### FeCo5Pt6 (Cmmm): finding the biaxial strain in the (001) plane that gives the wanted volume per atom

I looked for the biaxial strain in the (001) plane that gives FeCo5Pt6 (Cmmm) a volume per atom of 13.873 Å³, allowing 0.040 Å³ either way. The calculations use PBE in VASP. The available runs cover -1.5, 0, +1.5 and +3 % and nothing in between.

At 0 % the result is 13.578 Å³. At this point the value was too low, and it is known that stretching a crystal usually gives it more volume. Following that, I tried +3 %, which gave 14.184 Å³. By a linear estimate from the last two runs, the target lies near +1.5 %. I run the closest available setting, +1.5 %, and get 13.869 Å³. That is within the tolerance, so I ended the search here after three runs.